### Determination of the share of N replaced by O at which Al5GaN6 (Cm) attains a target maximum gap near the Fermi level

It was to be determined at which share of N replaced by O the maximum gap near the Fermi level of Al5GaN6 (Cm) comes to 3.37 eV within 0.05 eV. Calculations were performed with CP2K 2026.2 at the PBE+D3(BJ) level. Prior to these calculations, the structures were relaxed with PBE. Calculations can be performed only at the following settings: 0, 5.56, 8.33 and 16.67 %.

The first run, at 16.67 %, gave 2.53 eV.
A value below the target was obtained in the first run, which used a setting at one end of the range. The search is therefore continued on the one remaining side, with 5.56 %. The result is 3.39 eV.
The target of 3.37 eV is thus met within the tolerance, and the search is ended after two runs.
Interpolation between the runs places the exact target of 3.37 eV at about 5.82 %.